Selecting among crystals of three elements by band gap

The goal is a band gap of 4.397 eV, within 0.200 eV, and the candidates are 10 crystals of three elements. Calculations with G0W0@PBE in VASP 6.6.1 are done for one candidate at a time. The calculations were performed on crystal structures previously relaxed with PBEsol. The following table gives the mean atomic mass of every candidate. These values are known beforehand.

| candidate | structure | mean atomic mass (u) |
|---|---|---|
| TiGeO4 | F-43m | 30.75 |
| MgTiO3 | P4mm | 24.03 |
| VGaO4 | Cmmm | 30.78 |
| MgHgSe2 | P3m1 | 95.71 |
| TiGeO4 | I-4m2 | 30.75 |
| AlInP2 | R3m | 50.94 |
| Al2InN3 | Immm | 35.13 |
| NaInS2 | R-3m | 50.48 |
| NaClF2 | R-3m | 24.11 |
| Ba4TeS3 | Pm-3m | 96.64 |

In earlier results for crystals of three elements, the mean atomic mass and the band gap mostly move in opposite directions, so that a higher mean atomic mass tends to mean a smaller band gap. The candidates are picked with this in mind.

First, VGaO4 is calculated, giving 1.570 eV. The result is below the target. We therefore move to a crystal with a lower mean atomic mass, namely MgTiO3 (24.03 u), which gives 4.464 eV. This crystal meets the requirement, and the search ends here.